This entry searches for the biaxial strain in the (0001) plane at which the in-plane stress of AlBO3 (R-3c) is −9.388 GPa, allowing 2.000 GPa. PBEsol calculations in VASP supply the values. Runs are possible only at the following settings: -3, -1.5, +1.5 and +3 %.

I start at +1.5 %, which gives 8.453 GPa. So far the result is too high. It is known that more stretching needs more tensile stress. That points to −3 % as the next setting, and it gives −20.042 GPa. A linear estimate from the last two points puts the target near −1.3 %. I run at −1.5 %, the closest setting, and get −9.509 GPa. The target of −9.388 GPa is now met within the tolerance, so the search ends after three runs.

Below is the full list of these runs, in the order in which they were run.

| strain (%) | in-plane stress (GPa) |
|---|---|
| 1.5 | 8.453 |
| −3 | −20.042 |
| −1.5 | −9.509 |